Using PBEsol in VASP, we calculated the cohesive energy of one candidate at a time, looking among 12 crystals of two elements for a value of 5.5 eV/atom within 0.1 eV/atom. The calculations started from structures that had been relaxed with r2SCAN. The table below listed the candidates with their mean atomic mass, which was known before the search began.

| candidate | mean atomic mass (u) |
|---|---|
| Li3As (Fm-3m) | 23.9 |
| GaSb (zinc blende) | 95.7 |
| MgTe (NiAs type) | 76.0 |
| CaSe (zinc blende) | 59.5 |
| SrO2 (I4/mmm) | 39.9 |
| ZnTe (zinc blende) | 96.5 |
| CaF2 (rutile) | 26.0 |
| SeO3 (R-3c) | 31.7 |
| AlSb (wurtzite) | 74.4 |
| AlN (NiAs type) | 20.5 |
| GaAs (zinc blende) | 72.3 |
| AlP (P4_2/mnm) | 29.0 |

The choice was guided by earlier results for crystals of two elements: among them, a higher mean atomic mass mostly came with a lower cohesive energy.

A first run was made for CaSe, giving 4.3 eV/atom. Since the value was below the target, the search moved to a lower mean atomic mass with CaF2, at 26.0 u, which gave 5.5 eV/atom. This crystal fell within the tolerance, so the search was complete after two runs.